The question for Si5Ge3 (Amm2) is at which share of Ge replaced by Sn its mean nearest-neighbour distance reaches 2.45 Å, within 0.01 Å. We are answering it with r2SCAN calculations in VASP 6.6.1. The available settings are 0, 33.3, 66.7 and 100 %, and nothing in between can be run.

At 66.7 %, the starting point, the result is 2.42 Å. That is too low, and one run doesn't tell us which way to go, so we tried 33.3 % next. It gives 2.40 Å.

That step went the wrong way, so we crossed to the other side, at 100 %. It gives 2.47 Å. Settings 66.7 % and 100 % are neighbours, and the target of 2.45 Å lies between their results, but neither result is within the tolerance. The closest is 100 %, with 2.47 Å. A straight line between the two results reaches 2.45 Å at about 87 %.

Below is the complete list of runs, kept in the order they were made.

```
share replaced (%),mean nearest-neighbour distance (Å)
66.7,2.42
33.3,2.40
100,2.47
```